## Finding a crystal with a wanted Young's modulus among crystals that contain oxygen

This search goes through 12 crystals that contain oxygen to find one with a Young's modulus of 110.7 GPa, within 7.0 GPa. The Young's modulus is calculated with MACE-MPA-0 in MACE, one candidate at a time.

Before we start, let's look at the volume per atom of each candidate, as found in earlier calculations.

| candidate | structure | volume per atom (Å³) |
|---|---|---|
| Ba4TiRuSn2O12 | I4/mmm | 13.979 |
| MgCdSe2O8 | C2/m | 14.020 |
| WSi3O8 | Pmm2 | 9.160 |
| HfNiBi2O6 | R3 | 13.610 |
| Ni3SO6 | R3 | 9.381 |
| CsLiTaNbO6 | R3m | 14.153 |
| Ti2NbVO8 | Cmm2 | 11.240 |
| HfTiSi6O16 | C2 | 16.958 |
| BaYCuRuO5 | P4mm | 13.401 |
| SrTiSnPbO6 | P4_2/mmc | 13.115 |
| Rb2KTa3O9 | P3m1 | 13.517 |
| Ta2SbAsO8 | P1 | 13.774 |

Since earlier results for crystals that contain oxygen show that a larger volume per atom mostly comes with a lower Young's modulus, the volume per atom gives us a hint about where to look.

1. Starting with SrTiSnPbO6, the calculation yields 219.9 GPa.
2. Because the result is too high, we choose CsLiTaNbO6, whose volume per atom of 14.153 Å³ is larger. Its result is 68.8 GPa.
3. A straight line through the last two results puts the target at a volume per atom of about 13.865 Å³. Among the crystals left, Ta2SbAsO8 comes nearest (13.774 Å³), and it gives 112.0 GPa.

This is the crystal we were looking for, so the search is finished.